Here the goal is a volume per atom of 32.45 Å³ for MgZnTe2 (P-4m2), within 0.03 Å³, and the setting to vary is biaxial strain in the (110) plane. All runs use PBE in Quantum ESPRESSO. As for the grid, it covers 0, +0.8, +1.6 and +2.4 % and nothing in between, since no other settings could be run.

Starting at 0 %, the result is 31.91 Å³.

Given that stretching a crystal usually gives it more volume and that the result is too low, +1.6 % is next. That run returned 32.28 Å³.

Linearly, the last two runs point to about +2.34 %. I used +2.4 %, the nearest setting, and got 32.44 Å³.

With that, the target is met within tolerance and no further runs are needed.

Below is each run mentioned above, listed in the order it was made.

| strain (%) | volume per atom (Å³) |
|---|---|
| 0 | 31.91 |
| 1.6 | 32.28 |
| 2.4 | 32.44 |